Our goal is a crystal with a density of 8.542 g/cm³, within 0.400 g/cm³, chosen from 16 crystals that contain boron. The calculations use SevenNet-0 in SevenNet 0.13.0, and we run them for one candidate at a time.

We already know the mean atomic mass of every candidate. It is shown in the table below.

| candidate | structure | mean atomic mass (u) |
|---|---|---|
| VB2 | P6_3/mmc | 24.2 |
| TaB2 | P6_3/mmc | 67.5 |
| SrPt6B2 | P6/mmm | 142.2 |
| GaBN2 | P3m1 | 27.1 |
| Zr4Hf2B5C | P3m1 | 65.7 |
| InBN2 | P3m1 | 38.4 |
| LiSiBO4 | I-4 | 15.7 |
| V3B2 | P4/mbm | 34.9 |
| TaBO4 | I4_1/amd | 42.6 |
| B3Sb2P | P3m1 | 51.2 |
| BN | wurtzite | 12.4 |
| FeMoB | Fmmm | 54.2 |
| Pt3B | Pnma | 149.0 |
| AlB2AsP2 | I-4m2 | 30.9 |
| MnB | Pnma | 32.9 |
| InB3Sb2P2 | R3m | 56.6 |

Let us use what is already known about crystals that contain boron. For these crystals, earlier results show that a higher mean atomic mass mostly comes with a higher density, and this helps us decide which candidate to try.

To begin, we calculate Pt3B and obtain a density of 18.028 g/cm³. The result is above the target. Moving to a lower mean atomic mass leads to FeMoB, whose mean atomic mass is 54.2 u. The calculation gives 8.281 g/cm³. That is within the tolerance, which means we have found the crystal we wanted.